# Finding the share of Se replaced by S that gives HgSe (wurtzite) a target density

To find the share of Se replaced by S at which HgSe (wurtzite) has a density of 8.205 g/cm³ (within 0.020 g/cm³), I ran a series of Stillinger-Weber calculations in LAMMPS 22 Jul 2025. The available settings are limited to 0, 25, 50, 75 and 100 %, so the answer has to be taken from among these.

At 50 %, the calculation gives 8.001 g/cm³. That is too low, and a single run does not show which way to go, so the next run was at 25 %. It gave 8.133 g/cm³. Drawing a straight line through the two most recent points puts the target near 11 %, so the next run is at 0 %, the closest setting available, and it yields 8.246 g/cm³. The search ends without a suitable setting. The target of 8.205 g/cm³ lies between the results for 0 % and 25 %, which are neighbouring settings, but neither result falls within the tolerance. The closer of the two is 0 %, with 8.246 g/cm³. A linear interpolation between the two results reaches the target at roughly 9 %.